Finding the biaxial strain in its plane that gives SnPbO2 (single layer) a target ionisation energy

At which biaxial strain in its plane does the ionisation energy of SnPbO2 (single layer) come to 4.476 eV, within 0.006 eV? Calculations with PBE in VASP 6.6.1 answer the question. Runs exist only at the following settings: 0, +0.8, +1.6 and +3.2 %.

The search begins at 0 %, which gives 4.596 eV. A value that is too high at the outermost setting leaves only one direction open. The search therefore tries +0.8 % next and obtains 4.566 eV. From a linear estimate through the last two points, the target lies near +3.20 %. We take +3.2 %, the nearest setting, and get 4.475 eV. This value falls within the tolerance of the target, so the search ends here after three runs.